The aim was to identify, among 14 crystals of space group P6_3mc, a crystal whose volume per atom equals 14.29 Å³ to within 0.80 Å³. Calculations at the SevenNet-0 level were run with SevenNet for one candidate at a time.

The table below gives the previously known mean atomic mass of each candidate.

| candidate | mean atomic mass (u) |
|---|---|
| ErNbInC | 96.7 |
| CaIn2BiP | 101.9 |
| Li2Fe3TeO8 | 31.2 |
| RbCdBr3 | 87.5 |
| HfSi2C3 | 45.1 |
| AlIn2N3 | 49.8 |
| ZrSiO4 | 30.6 |
| Ca2SiO4 | 24.6 |
| Si2GeC3 | 27.5 |
| WSiC2 | 59.0 |
| NbSiC2 | 36.3 |
| LaNbInC | 89.7 |
| Zn2SeS | 60.4 |
| Ba3AlPO7 | 48.5 |

In earlier results for crystals of space group P6_3mc, candidates with a higher mean atomic mass mostly showed a larger volume per atom as well. The search is directed accordingly.

1. Si2GeC3 was calculated first, yielding a volume per atom of 11.08 Å³.
2. The value falls short of the target. Accordingly, NbSiC2, whose mean atomic mass is higher at 36.3 u, was calculated next and yielded 12.33 Å³.
3. A linear estimate from the last two results placed the target at a mean atomic mass of about 50.1 u. The nearest candidate left was AlIn2N3 (49.8 u), which gave 14.19 Å³.

The target of 14.29 Å³ is thus met within the tolerance, and the search is concluded after three runs.